We look for the biaxial strain in the (001) plane that gives B3AsN2 (I-4m2) an in-plane stress of -8.7 GPa, within 0.9 GPa. Each run is a PBE calculation in VASP 6.6.1. Runs were possible at a fixed set of settings only. These were -1.6, -0.8, +0.8 and +1.6 %.

The first run is at +0.8 %. It gives 4.2 GPa. The current value is too high. Here the physics helps, since more stretching needs more tensile stress. The next setting is therefore -0.8 %. It gives -4.4 GPa. A linear estimate puts the target at roughly -1.60 %. We try -1.6 %, the nearest setting, and get -9.1 GPa. This is close enough to the target of -8.7 GPa. The search stops after three runs.